# Finding the pressure that gives Hf2Ag (I4/mmm) a set Fermi velocity

The Fermi velocity of Hf2Ag (I4/mmm) depends on the pressure. We look for the setting that gives 4.806 ×10⁵ m/s, within 0.010 ×10⁵ m/s. Each run uses PBEsol in FLEUR. Our data set gives results at 0, 1.5, 3 and 6 GPa only.

Run one uses 0 GPa and yields 4.706 ×10⁵ m/s.

With the first run placed at the extreme end of the range and its result too low, the search could only move in one direction. 1.5 GPa was therefore tried next, giving 4.758 ×10⁵ m/s.

The linear estimate from the last two runs is about 2.9 GPa. The nearest setting we can use is 3 GPa. The result is 4.809 ×10⁵ m/s.

At 3 GPa we get 4.809 ×10⁵ m/s. That meets the target, after three runs in total.